For Sn2SeS (Pmm2), which biaxial strain in the (001) plane brings the in-plane stress to −2.027 GPa, within 0.200 GPa? We calculate it with r2SCAN+SOC, using VASP 6.6.1. Only -2, -1, +1 and +2 % are possible settings for a run here.

The first calculation is at +1 %, and it gives 0.947 GPa. The value so far is too high. Since more stretching needs more tensile stress, the next setting to try is −1 %, and it gives −1.006 GPa. The linear estimate from the last two runs is about −2.0 %. The nearest setting we can use is −2 %: −2.080 GPa. The result matches −2.027 GPa within the tolerance, which ends the search after three runs.